# A screen of crystals of four elements for a chosen density

We sought, among 13 crystals of four elements, one with a density of 3.3 g/cm³, within 0.2 g/cm³. The density was calculated for one candidate at a time, using PBEsol in VASP 6.6.1. For every candidate, the mean atomic mass is available beforehand, as listed below.

| candidate | mean atomic mass (u) |
|---|---|
| Lu2MgSnO6 (P4/mmm) | 58.89 |
| HfTi2GeO8 (Pmm2) | 39.57 |
| Zr2SiGeO8 (Cmmm) | 34.26 |
| SrCuPbO3 (Imm2) | 67.73 |
| Sr2MgPdO4 (P4/mmm) | 46.25 |
| Hg3PClO4 (P2_13) | 81.35 |
| MgInHC (P4/mmm) | 38.04 |
| YSc2Al3N6 (P3m1) | 28.65 |
| Al2GaB3N6 (P3m1) | 20.01 |
| InB4Sb4P (I-4) | 67.61 |
| AlB2PN2 (I-4m2) | 17.93 |
| CsRbSn2Cl6 (P4/mmm) | 66.85 |
| Sr2Tl2CuO6 (Cmce) | 67.59 |

The choice of the next candidate was based on earlier results for crystals of four elements, in which a higher mean atomic mass mostly accompanies a higher density. We began with Hg3PClO4, whose density comes out as 8.4 g/cm³. Being too high, the value calls for a lower mean atomic mass. For Al2GaB3N6, with 20.01 u, the result is 4.0 g/cm³. Next, AlB2PN2 was chosen for its lower mean atomic mass of 17.93 u, since the previous value was too high. It yields 3.2 g/cm³. The target is reached for AlB2PN2, at 3.2 g/cm³, after three runs in total.